GaInSeS2 (Cmc2_1): strain along [010] under uniaxial stress required for a given volume per atom

This search determined the strain along [010] under uniaxial stress at which the volume per atom of GaInSeS2 (Cmc2_1) equalled 24.020 Å³ within 0.020 Å³, using rVV10 in the unnamed plane-wave code. The runs were restricted to the following settings: -2.25, -1.5, -0.75 and 0 %.

A first calculation at 0 % yielded 24.269 Å³. The value so far was too high. Since stretching a crystal usually gives it more volume, the next run used -1.5 %, which gave 24.031 Å³. With this value inside the tolerance, the search was complete after two runs.